The target is a mean nearest-neighbour distance of 1.8363 Å for W3MoO12 (I4mm), within 0.0008 Å. The setting to vary is the biaxial strain in the (001) plane. Each run uses PET-OMAD-S in UPET 0.3.1. We can run the calculation at -0.5, 0, +0.5 and +1 %, and at no other setting.

The search begins at 0 %. This gives 1.8249 Å. The value so far is too low. We know that stretching a crystal usually moves its atoms apart. The next setting is therefore +1 %. It gives 1.8360 Å. The result is close enough to 1.8363 Å. No further run is needed.